Finding the uniaxial strain along z at which PbF2 (fluorite) reaches a target volume per atom

Using the unnamed code with PBEsol, runs at several settings were made to find the uniaxial strain along z at which the volume per atom of PbF2 (fluorite) is 17.00 Å³, within 0.03 Å³. Only the settings -3, -2.5, -2, -1.5, -1, -0.5, 0, +1, +2 and +2.5 % were available for the runs.

I started with a run at 0 %, which gives 17.10 Å³. It is known that stretching a crystal usually gives it more volume. As the current value was too high, this pointed towards −1.5 %, and that run returned 16.85 Å³. A straight line through the last two runs reaches the target at about −0.60 %, so the next run was made at the nearest available setting, −0.5 %, which gives 17.02 Å³. This value is sufficiently close to the target, and so no further runs were needed.

For reference, every run from this search is collected in the following table, in the order they were made.

| strain (%) | volume per atom (Å³) |
|---|---|
| 0 | 17.10 |
| −1.5 | 16.85 |
| −0.5 | 17.02 |